## Finding a crystal with a given mean nearest-neighbour distance among crystals of four elements

The question is which of 11 crystals of four elements has a mean nearest-neighbour distance of 2.710 Å, within 0.030 Å. It is answered by calculating the mean nearest-neighbour distance of the candidates one by one, with PET-OMat-S in UPET 0.3.1.

The following table lists the mean atomic mass of each candidate, which is already known.

```
candidate     structure  mean atomic mass (u)
Zn2Ge2SbP3           C2                 61.34
Al3NiCuIr          P4mm                 65.90
ScGeSbSe4          Cmme                 79.32
ZrTiSiGe           Pmm2                 59.95
InCo3SnS2          R-3m                 67.78
Sr2VSbO6           Amm2                 44.39
TaVAl2O8             Cm                 34.49
Zn2Pb3Se2S3          Cm                100.65
Si3GeSnC3            Cm                 38.95
Mg4Cd4Te5Se3         Pm                 88.86
ZrPdTe2S2          P2/m                 86.16
```

Earlier results for crystals of four elements show that those with a higher mean atomic mass mostly have a larger mean nearest-neighbour distance. This is used to guide the choice of the next candidate.

The first candidate is Si3GeSnC3, for which a mean nearest-neighbour distance of 1.991 Å is obtained.

A higher mean atomic mass should bring the value up, so Mg4Cd4Te5Se3 is chosen, with 88.86 u. Its result is 2.713 Å.

With this crystal the target is reached, so no further candidates need to be calculated.